Target: a minimum direct gap of 2.69 eV for VTlO3 (Pbcm), with a tolerance of 0.01 eV. The setting to vary is the thickness of a film with (010) faces, and the calculations use PBEsol in VASP. The settings available for the runs are 5.5, 11, 16.4 and 21.9 Å, and no others.

First setting: 21.9 Å. Result: 2.65 eV.

The value from the first run, made at the extreme setting, is too low. With only one direction left, we take 16.4 Å next. The result is 2.67 eV.

The value moved toward the target without reaching it, so we continue to 5.5 Å and get 3.07 eV.

The target lies between the results at 5.5 Å and 16.4 Å, so we run at 11 Å, which lies between them. It gives 2.70 eV.

This meets the target of 2.69 eV within the tolerance. The search is complete.